## Films that contain arsenic selected by ionisation energy

Which of 10 films that contain arsenic has an ionisation energy of 6.164 eV, to within 0.050 eV? The ionisation energy is obtained candidate by candidate from PBE0@PBE calculations in GPAW 26.7.0. Before these calculations, the structures had been relaxed using PBE.

Values of band gap for the candidates, obtained in earlier calculations, are collected in the table below.

| candidate | crystal structure | film | band gap (eV) |
|---|---|---|---|
| AlGaInAs3(010) | Imm2 | 6.2 Å | 1.6 |
| AlInAs2(11-20) | R3m | 6.3 Å | 1.7 |
| Ga2AsP(11-20) | R3m | 4.0 Å | 3.2 |
| Al6Ga4Sb5As5(100) | – | 8 Å, Sb at the surface | 1.8 |
| K2Sn2SbAs(11-20) | P3m1 | 4.3 Å | 1.9 |
| Ga5Sb3As2(110) | – | 11 Å, As at the surface | 1.5 |
| Al2SbAs(11-20) | R3m | 4.2 Å | 3.0 |
| AlIn2As2P(010) | Cm | 8.4 Å | 2.5 |
| CaCd2As2(11-20) | P-3m1 | 8.9 Å | 1.5 |
| Al3As2P(11-20) | P3m1 | 4.0 Å | 3.5 |

Among films that contain arsenic, a larger band gap has in earlier results mostly gone together with a higher ionisation energy, and the selection follows this relation.

The search begins with AlGaInAs3(010), whose ionisation energy comes out as 5.757 eV.

As the result falls short of the target, the next candidate has a larger band gap. This is K2Sn2SbAs(11-20), at 1.9 eV, which gives 3.805 eV.

Contrary to the guide, the result for K2Sn2SbAs(11-20) lies further from the target. The band gap alone does not decide the outcome, so the search proceeds. Since the result is too low, Al3As2P(11-20) is chosen next for its larger band gap (3.5 eV). Its calculation yields 6.571 eV.

A straight line through the last two results places the target at a band gap of about 3.3 eV. Of the remaining candidates, Ga2AsP(11-20) comes closest (3.2 eV) and gives 6.187 eV.

The result matches the target of 6.164 eV within the tolerance, so this is the crystal that was looked for.